This search determines the pressure that gives AgAuPd2 (C2/m) a mean nearest-neighbour distance of 2.820 Å within 0.004 Å. Each run is a PBE calculation in the unnamed plane-wave code. Results can be obtained for 0, 5, 10 and 15 GPa, and for no setting in between or beyond.

The initial run is at 0 GPa. It gives 2.848 Å. The next run uses 5 GPa and gives 2.819 Å. It was chosen because the value so far is too high and pressure usually brings the atoms closer together. With this result the target of 2.820 Å is met within the tolerance, after two runs in total. The exact target of 2.820 Å lies at about 4.83 GPa when interpolated between the runs.